At what share of P replaced by N does the lattice parameter b of TaNbP2 (C2) reach 11.2389 Å, within 0.0500 Å? We answer this with calculations using PET-OMAD-S in UPET 0.3.1. Only the following settings are available for runs: 0, 33.3, 66.7, 83.3 and 100 %.

The first run, at 83.3 %, gives 10.5330 Å. The value is below the target. With only one run we do not yet know the direction, so we try 100 % and obtain 10.2852 Å. A straight line through the last two runs reaches the target at about 36 %. The nearest available setting is 33.3 %, which gives 11.0810 Å. Not far enough yet. The next setting along the same direction is 0 %, and it gives 11.2715 Å. Since this is within the tolerance, the search is finished after four runs.